We look for a crystal among 11 crystals of space group P3m1 that contain sulfur whose maximum zone-centre phonon frequency without LO shift is 475.6 cm⁻¹, to within 10.0 cm⁻¹. Each candidate is calculated separately with r2SCAN+D3(BJ), using GPAW. Each candidate is listed below with its mean atomic mass, which is known in advance.

```
candidate	mean atomic mass (u)
Mg3HgSe2S2	61.9
Hg4TeS3	128.3
In4Se3S	91.0
Zn3HgSe2S2	77.3
LiInS2	46.5
LiAlS2	24.5
Zn4TeS3	60.7
ZnHg2Te2S	125.6
Mo2Se3S	76.8
W2Te2SeS	122.3
ZnBeS2	34.6
```

Earlier results for crystals of space group P3m1 that contain sulfur show that those with a higher mean atomic mass mostly have a lower maximum zone-centre phonon frequency without LO shift. This guides the choice of the next candidate.

We begin with Mg3HgSe2S2. Result: 375.2 cm⁻¹. The value falls short of the target. A candidate with a lower mean atomic mass is LiAlS2 (24.5 u), and its result is 576.3 cm⁻¹. A straight line through the last two results puts the target at a mean atomic mass of about 43.2 u. Of the remaining candidates, LiInS2 (46.5 u) comes nearest. It gives 425.3 cm⁻¹. Linear estimate from the last two points: a mean atomic mass of about 39.2 u. The closest remaining candidate is ZnBeS2, at 34.6 u, and it yields 573.1 cm⁻¹. The search ran for four runs and did not find the wanted crystal. Both the rule that steered it and the results so far call for a mean atomic mass between 34.6 u and 46.5 u. The list of untried candidates contains no crystal with a mean atomic mass in that range. The closest result was that of LiInS2, 425.3 cm⁻¹.